You want to know what biaxial strain in the (001) plane brings the volume per atom of Pd8Mo (I4/mmm) to 15.43 Å³, give or take 0.02 Å³. I find out with MACE-MPA-0 in MACE. Keep in mind that the setup allows -1.5, -0.75, 0, +0.75 and +1.5 % and nothing else.

Starting at 0 %, I get a value of 15.36 Å³.

The value so far is too low. Since stretching a crystal usually gives it more volume, I move to +1.5 %, which gives 15.51 Å³.

Going by a straight line through the last two points, the target lies at about +0.70 %. So I take +0.75 %, the nearest setting, which gives 15.44 Å³.

That is within the tolerance, and the search stops here.